For Si3Ge3N8 (R3), the biaxial strain in the (0001) plane is varied until the band gap reaches 3.217 eV, within 0.007 eV. Each value comes from PBE+D3(BJ) in CP2K 2026.2. The geometries used here were relaxed with PBEsol in a separate step. Settings available for runs: -3.6, -2.4, -1.2 and 0 %. Intermediate values are not covered.

The search begins at 0 %, with a result of 2.978 eV. Since the first run already sat at the end of the range and fell short of the target, only settings on one side are left. Next is -1.2 %: 3.124 eV. A linear estimate from the last two points puts the target near -2.0 %. We run at -2.4 %, the closest setting, and get 3.202 eV. The direction was right, the step too short. At -3.6 %, further on, the result is 3.219 eV. The result lies within the tolerance, and the search ends after four runs. Between the runs, exactly 3.217 eV corresponds to about -3.46 %.

The runs discussed on this page are summarised in the table below, in the order they were made.

```
strain (%),band gap (eV)
0,2.978
-1.2,3.124
-2.4,3.202
-3.6,3.219
```